Selecting from crystals that contain sulfur by volume per atom

Among 12 crystals that contain sulfur, one with a volume per atom of 30.427 Å³, within 0.600 Å³, is sought. Candidates are calculated one at a time with r2SCAN in VASP 6.6.1. Already available for each candidate is its mean atomic mass, as follows.

| candidate | structure | mean atomic mass (u) |
|---|---|---|
| Ba2SrSO6 | Fm-3m | 49.0 |
| Sn4TeSeS2 | Pmmm | 93.2 |
| HfSnSO3 | Cm | 62.9 |
| ZnPbSeS | P3m1 | 95.9 |
| K2Sr8Si3S5 | Fmm2 | 56.9 |
| Mg3Zn4HgS8 | R3m | 49.5 |
| Pb3TeSeS | P3m1 | 143.4 |
| MgS | P6_3mc | 28.2 |
| Ca2MgS3 | P-3m1 | 33.4 |
| InCuSeS | Cc | 72.3 |
| Co2PdS4 | spinel | 50.4 |
| Ba2SO | Cc | 80.7 |

For crystals that contain sulfur, earlier results show that the volume per atom is mostly larger when the mean atomic mass is higher, so the next candidate is chosen with that in mind.

The first candidate is Ba2SrSO6, and its volume per atom comes out as 13.724 Å³.

That lies below the target. Choosing a higher mean atomic mass leads to Pb3TeSeS, at 143.4 u, which gives 30.175 Å³.

This crystal meets the target within the tolerance, which ends the search.